Crystals that contain zinc: search for a given effective electron mass

Goal: find among 10 crystals that contain zinc a crystal whose effective electron mass is 0.111 mₑ, within 0.010 mₑ. Each candidate was calculated separately with r2SCAN+D4 in VASP 6.6.1. We did not relax the structures again. They had been relaxed earlier with r2SCAN.

Each candidate's minimum direct gap had been calculated earlier. These values are given below.

```
candidate	structure	minimum direct gap (eV)
Mg3Zn2CdO6	P3m1	1.4
Mg3Zn2CdSe6	P3m1	1.8
InGaZnO4	R3m	1.7
Zn5Cd3S8	P3m1	1.7
Mg3Zn2CdTe6	P3m1	1.6
ZnCd3Se4	P2_1	1.2
Ca5ZnO6	P-6m2	3.0
Mg5ZnO6	P-6m2	3.5
Zn5Te3Se2	Cm	1.6
MgZnSe2	R3m	2.2
```

The choice followed earlier results for crystals that contain zinc, in which a larger minimum direct gap was mostly accompanied by a larger effective electron mass.

1. The first candidate was Zn5Cd3S8, and its effective electron mass came out as 0.211 mₑ.
2. This was too high, so a crystal with a smaller minimum direct gap came next: ZnCd3Se4, whose minimum direct gap is 1.2 eV. It gave 0.104 mₑ.

This crystal met 0.111 mₑ, which ended the search after two runs.